## Finding the biaxial strain in the (001) plane at which Ga2O3 (C2/m) reaches a target minimum direct gap

The question is which biaxial strain in the (001) plane gives Ga2O3 (C2/m) a minimum direct gap of 2.910 eV, with a tolerance of 0.040 eV. r2SCAN calculations in GPAW settle it. The calculations start from structures already relaxed with PBEsol. Runs are restricted to -1.2, 0, +1.2 and +2.4 %, and the search is confined to these settings.

First, 0 %: the run gives 2.982 eV. Since the result is too high and a single run says nothing about direction, −1.2 % is tried next. The result is 3.140 eV. The last step went the wrong way, so +1.2 %, on the other side, comes next. It gives 2.793 eV. The search ends without a match. The target of 2.910 eV lies between the results for 0 % and +1.2 %, which are adjacent settings, yet both miss the tolerance. Of the two, 0 % comes closest with 2.982 eV. Linear interpolation puts the target near +0.5 %.